# Crystals of three elements: selection by band gap

Which of 8 crystals of three elements has a band gap of 1.0 eV, within 0.1 eV? To answer this, the band gap is computed with PBE+U, using the unnamed plane-wave code, for one candidate at a time. Structural relaxation was done separately, with PBE, before the properties were calculated.

The table lists each candidate together with its mean atomic mass, which is already known.

```
candidate  structure  mean atomic mass (u)
Be3CdO4         Amm2                 25.43
MgBe3O4         Amm2                 14.42
Be3HgO4         Amm2                 36.45
LiErSe2         R-3m                 83.04
TiGeO4          Cmmm                 30.75
HfGeO4          Cmmm                 52.52
Be3CoO4         Amm2                 18.75
Be3CuO4         Amm2                 19.32
```

Earlier results for crystals of three elements show that those with a higher mean atomic mass mostly have a smaller band gap. This guides the choice of candidates. The calculation for Be3CdO4, the first candidate, gives 2.3 eV. The value exceeds the target. The next choice is Be3HgO4, which has a higher mean atomic mass of 36.45 u, and the calculation gives 1.2 eV. This is too high, so the next candidate should have a higher mean atomic mass: HfGeO4, with 52.52 u. It gives 1.5 eV. The value for HfGeO4 runs against the expected trend and lies further from the target. Other factors besides the mean atomic mass play a part, and the search continues. Because the last result is too high, the search moves to a crystal with a higher mean atomic mass, namely LiErSe2 (83.04 u). The result is 1.0 eV. This is close enough to the target of 1.0 eV, and the search among the crystals ends here.